For InAs (zinc blende), the question is at which biaxial strain in the (001) plane the mean nearest-neighbour distance reaches 2.663 Å, within 0.002 Å. Calculations with PET-OMat-S in UPET answer it one run at a time. The calculations can only be carried out at a fixed set of settings, namely -2, -1, 0, +1 and +2 %.

The search opens at 0 %, with a result of 2.681 Å. It is known that stretching a crystal usually moves its atoms apart. Because the result obtained so far is too high, the next run uses -1 %, and it yields 2.672 Å.

Drawing a straight line through the two most recent results points to about -2.0 %. We take the closest setting, -2 %, and get 2.664 Å. This run, at -2 %, gives 2.664 Å and meets the target. In all, three runs were needed.